We now use VASP and r2SCAN to find out at what strain along [001] under uniaxial stress the volume per atom of TeSe3 (P4/mmm) comes to 24.974 Å³, allowing a tolerance of 0.010 Å³. You cannot pick any setting you like, though. A run can be carried out at -0.8, 0, +0.8 and +1.6 % only.

The first run, at 0 %, gives 24.862 Å³. At the moment the value is too low. It helps to recall that stretching a crystal usually gives it more volume. Following this, we choose +0.8 %, and the result is 24.943 Å³. The last step went the right way but not far enough, so we go further, to +1.6 %. This gives 25.014 Å³. Neither +0.8 % nor +1.6 % gives a result within the tolerance, even though the target of 24.974 Å³ lies between them and they are adjacent settings. The closest result is 24.943 Å³, from +0.8 %. If we join the two results with a straight line, the target is reached at about +1.15 %.